Among 12 crystals of space group Cm, we look for a formation energy of −1.547 eV/atom, within 0.100 eV/atom, by computing one candidate at a time with r2SCAN+rVV10 in the unnamed code.

For every candidate, the mean atomic mass is already known and appears in the table below.

<table>
<tr><th>candidate</th><th>mean atomic mass (u)</th></tr>
<tr><td>Y2TiSiO7</td><td>33.25</td></tr>
<tr><td>Ta2CuP3F3</td><td>63.93</td></tr>
<tr><td>BiSb5Te6Se3</td><td>121.35</td></tr>
<tr><td>W3Te5Se</td><td>140.94</td></tr>
<tr><td>Mg4ZnCd2O7</td><td>35.67</td></tr>
<tr><td>Mo4TeS7</td><td>61.32</td></tr>
<tr><td>La3YO6</td><td>60.16</td></tr>
<tr><td>MgSn3O4</td><td>55.55</td></tr>
<tr><td>Mo2Te3S</td><td>101.13</td></tr>
<tr><td>Y2HfSiO7</td><td>45.13</td></tr>
<tr><td>Al3B4N7</td><td>15.87</td></tr>
<tr><td>Y2ZrSiO7</td><td>37.19</td></tr>
</table>

The choice follows a trend from earlier results: among crystals of space group Cm, a higher mean atomic mass mostly comes with a higher formation energy.

For Y2ZrSiO7, the first candidate, the calculation gives −3.622 eV/atom.

To bring the value up, we move to Mo2Te3S, which has a higher mean atomic mass (101.13 u). Its result is −0.467 eV/atom.

To bring the value down, we move to Ta2CuP3F3, which has a lower mean atomic mass (63.93 u). Its result is −1.193 eV/atom.

From a straight line through the two most recent results, the target corresponds to a mean atomic mass of about 45.79 u. The closest remaining crystal is Y2HfSiO7 (45.13 u), with a result of −3.642 eV/atom.

A straight line through the last two results puts the target at a mean atomic mass of about 61.21 u. Of the remaining candidates, Mo4TeS7 comes closest (61.32 u) and gives −0.956 eV/atom.

A linear estimate from the last two results places the target near a mean atomic mass of 57.76 u. The nearest remaining candidate, MgSn3O4 with 55.55 u, yields −1.550 eV/atom.

This crystal fulfils the criterion, which concludes the search.